To identify, among 10 crystals that contain strontium, a crystal with an elastic constant C13 of 16.20 GPa to within 3.00 GPa, SevenNet-0 calculations in SevenNet are carried out for one candidate after another.

For each candidate the formation energy has been computed before, and the results are set out here.

```
candidate,structure,formation energy (eV/atom)
SrY2B2O7,R32,-2.9789
Sr2ZrHfS6,P-3m1,-1.6599
SrCaNF,R3m,-1.9577
Sr2Mn2ZnSn3,I4mm,-0.1323
SrCaTa2O6,P4/mmm,-2.8364
BaSrGe2O6,P4/mmm,-2.1685
SrPb2F6,P-3m1,-2.8867
SrSnSO2,P4/mmm,-1.6275
SrCa6Ge,P4/mmm,-0.1158
Sr2ScTaO6,P4/mmm,-3.1864
```

Which candidate to try is decided with reference to crystals that contain strontium, for which earlier work shows that a higher formation energy is mostly accompanied by a lower elastic constant C13.

We begin with SrCaNF, which gives 31.04 GPa.

To lower the result, a candidate with a higher formation energy is needed, and SrSnSO2 (-1.6275 eV/atom) is calculated next, giving 38.92 GPa.

Against expectation, SrSnSO2 lies further from the target than before, which shows that the formation energy alone does not decide the outcome. We proceed with the search. As the result exceeds the target, the next candidate should have a higher formation energy. Sr2Mn2ZnSn3, with -0.1323 eV/atom, yields 17.36 GPa.

This crystal therefore meets the requirement, and the search is complete.